Among 10 crystals of space group R-3m that contain oxygen, which one comes to a minimum direct gap of 2.49 eV, within 0.06 eV? To find out, PBEsol calculations are run in FLEUR, one crystal at a time. Structural relaxation was done first, with HSE06, and the calculations here were run on the resulting structures. The table below gives the known mean atomic mass of each candidate.

```json
[
  {"candidate": "AlCuO2", "mean atomic mass (u)": 30.63},
  {"candidate": "ScAgO2", "mean atomic mass (u)": 46.21},
  {"candidate": "InAgO2", "mean atomic mass (u)": 63.67},
  {"candidate": "LiGaO2", "mean atomic mass (u)": 27.17},
  {"candidate": "LaCuO2", "mean atomic mass (u)": 58.61},
  {"candidate": "LiScO2", "mean atomic mass (u)": 20.97},
  {"candidate": "GaCuO2", "mean atomic mass (u)": 41.32},
  {"candidate": "CuScO2", "mean atomic mass (u)": 35.12},
  {"candidate": "GaAgO2", "mean atomic mass (u)": 52.40},
  {"candidate": "NaGaO2", "mean atomic mass (u)": 31.18}
]
```

Earlier results for crystals of space group R-3m that contain oxygen show that those with a higher mean atomic mass mostly have a smaller minimum direct gap. This guides the choice of the next candidate. We start with LiGaO2. Its minimum direct gap comes out as 2.94 eV. Since the value lies above the target, we take CuScO2, whose mean atomic mass is higher at 35.12 u. Its result is 2.21 eV. The linear estimate from the last two results is a mean atomic mass of about 32.07 u. The closest remaining candidate is NaGaO2 (31.18 u). It gives 1.44 eV. The calculation for NaGaO2 moved away from the target. The mean atomic mass does not decide everything, and the search continues from here. Since the value lies below the target, we take AlCuO2, whose mean atomic mass is lower at 30.63 u. Its result is 2.51 eV. That matches the target 2.49 eV within the tolerance, and the search ends after four runs.